We calculate the uniaxial stress of NaCO2 (P2_1/c) with PET-OMAD-S in UPET at several values of the strain along [010] under uniaxial stress, and stop when it reaches -0.758 GPa within 0.080 GPa. At present the workflow accepts just the settings -1, -0.5, +0.5 and +1 %.

We start at -0.5 % and get -0.417 GPa. The current value is too high, and more stretching needs more tensile stress. The next run therefore uses -1 % and returns -0.797 GPa. That meets the tolerance, and the search for -0.758 GPa ends here. If we interpolate between the runs, exactly -0.758 GPa falls at about -0.949 %.